This search targets a band gap of 0.622 eV (within 0.040 eV) among 9 sheets that contain bismuth. I calculate candidates one by one with PBE+D4 in VASP 6.6.1. The table gives the mean nearest-neighbour distance of every candidate, as obtained in earlier calculations.

| candidate | form | mean nearest-neighbour distance (Å) |
|---|---|---|
| Bi2Se2S | turned 180°, Se over Bi | 2.87 |
| BiSbSe3 | single layer | 2.86 |
| BiClO | 2 layers | 2.57 |
| Bi2Te2Se | 3 layers | 3.05 |
| Bi2Te3 | 3 layers | 3.10 |
| BiTeI | 3 layers | 3.11 |
| Bi2S3 | single layer | 2.78 |
| AlBiS3 | single layer | 2.42 |
| Bi2Se3 | parallel, Se over Bi | 2.90 |

I guide the selection by a trend seen in earlier results for sheets that contain bismuth: a larger mean nearest-neighbour distance mostly comes with a smaller band gap. For the first candidate, AlBiS3, the calculation gives 1.455 eV. The result exceeds the target. I therefore choose Bi2S3, whose mean nearest-neighbour distance is larger at 2.78 Å, and obtain 1.140 eV. Too high. A crystal with a larger mean nearest-neighbour distance comes next, namely Bi2Se3 at 2.90 Å, which gives 0.609 eV. The value agrees with 0.622 eV within the tolerance, so this crystal is the answer to the search.